On the biaxial strain in the (001) plane required for a chosen Fermi velocity in Al2CoAg (P4/mmm)

This study identifies, by calculation, the biaxial strain in the (001) plane required for the Fermi velocity of Al2CoAg (P4/mmm) to equal 5.5 ×10⁵ m/s within 0.1 ×10⁵ m/s. All runs use PBEsol as implemented in GPAW 26.7.0. The search is restricted to the discrete settings -3.6, -2.4, -1.2 and 0 %.

Starting at 0 %, we obtain 6.5 ×10⁵ m/s. The starting setting lay at the end of the available range and produced a value that was too high. Only settings on one side are thus admissible, and -2.4 %, tested next, gives 5.9 ×10⁵ m/s.

A linear estimate from the two latest runs gives approximately -4.0 %. Running at the nearest available setting, -3.6 %, yields 5.5 ×10⁵ m/s. As this matches 5.5 ×10⁵ m/s within the tolerance, the procedure is complete after three runs.